Using VASP at the PBE level, we calculate the volume per atom of 11 crystals of space group P1 that contain nitrogen one at a time until a value of 12.2 Å³, within 0.2 Å³, is found. The mean atomic mass, already known for every candidate, is listed below.

```
candidate      mean atomic mass (u)
Al10GaBN12                    21.60
Ga6AsP4N                      52.60
Y4Sc2AlInN8                   43.71
Mg4Si3GeN8                    22.89
SiGeN2O                       28.95
ZrSi4GeN8                     27.73
ZrHfSi2N4O2                   41.39
Al2GaInN4                     36.82
Mg3Si2Ge2SnN8                 31.57
Mg3ZnSi2Ge2N8                 28.24
Al3InB2N6                     25.12
```

In the case of crystals of space group P1 that contain nitrogen, earlier work shows that a higher mean atomic mass is largely associated with a larger volume per atom, and the search is steered accordingly.

The first candidate, Y4Sc2AlInN8, gives a volume per atom of 13.3 Å³.

With the value too high, a lower mean atomic mass is sought, and ZrHfSi2N4O2 (41.39 u) is selected. It returns 14.5 Å³.

The result for ZrHfSi2N4O2 moved away from the target, contrary to the rule of thumb, indicating that the mean atomic mass alone does not determine the outcome. The search therefore continues. With the value too high, a lower mean atomic mass is sought, and Mg3Si2Ge2SnN8 (31.57 u) is selected. It returns 12.2 Å³.

As this matches the target within the tolerance, the crystal sought has been found and the search terminates.